# Ag (fcc): Drude plasma energy as a function of pressure

Which pressure gives Ag (fcc) a Drude plasma energy of 9.09 eV? The tolerance is 0.01 eV. Runs with PBE in VASP 6.6.1 settle this. Only the settings 0, 2.5, 5 and 7.5 GPa are available for runs.

Run one is at 0 GPa. It gives 8.99 eV. The opening run used the extreme setting at one end. Its value lay below the target. The remaining candidates all lie on one side of it. Of these, 5 GPa comes next. It yields 9.18 eV.

The last two runs define a straight line. It meets the target at about 2.6 GPa. At 2.5 GPa, the nearest setting, the value is 9.09 eV. The tolerance is met. The search is complete after three runs.